# Selecting from crystals of four elements by shear modulus

Among 9 crystals of four elements, we look for one whose shear modulus equals 16 GPa to within 3 GPa. The shear modulus is calculated with SevenNet-0+D3(BJ) in SevenNet, one candidate after another. From earlier calculations we already know the volume per atom of each candidate, as listed in the following table.

| candidate | structure | volume per atom (Å³) |
|---|---|---|
| CsSnI2Br | Imma | 44.199 |
| Y4HfSi3O14 | R-3m | 10.900 |
| SrZnNF | P4/nmm | 14.023 |
| In2BiSbTe6 | R3m | 31.224 |
| Ba2HfPbO6 | P4/mmm | 15.303 |
| Sc4ZrTi2O12 | R-3 | 11.325 |
| ScSbTeSe2 | R3m | 26.473 |
| LuGa2InO6 | P-3m1 | 11.845 |
| Li8SiGeO8 | Amm2 | 9.232 |

Since earlier results for crystals of four elements mostly pair a larger volume per atom with a lower shear modulus, we can use the volume per atom to steer the search among these candidates. The first candidate is Ba2HfPbO6, and the calculation gives a shear modulus of 81 GPa. This is too high, so a crystal with a larger volume per atom is chosen next: In2BiSbTe6, with a volume per atom of 31.224 Å³. It gives 9 GPa. The straight line through the two most recent results reaches the target at a volume per atom of about 29.676 Å³. Choosing the nearest remaining crystal, ScSbTeSe2 with 26.473 Å³, we find 18 GPa. This crystal thus meets the target of 16 GPa within the tolerance, and the search is complete after three runs.